We run UPET with PET-OMat-S on Ni2SiGe (Pmc2_1) and change the share of Ni replaced by Pd until the shear modulus lands on 48.3 GPa, within 0.4 GPa. We can only run calculations at 25, 50, 75 and 100 %, so those are the settings we have to work with.

Running first at 100 %, we get 45.2 GPa.

Starting at an end of the range, we get a value that is too low. That leaves one direction to search in. 50 % comes next and gives 48.2 GPa. That falls inside the tolerance around the target, and we are done after two runs.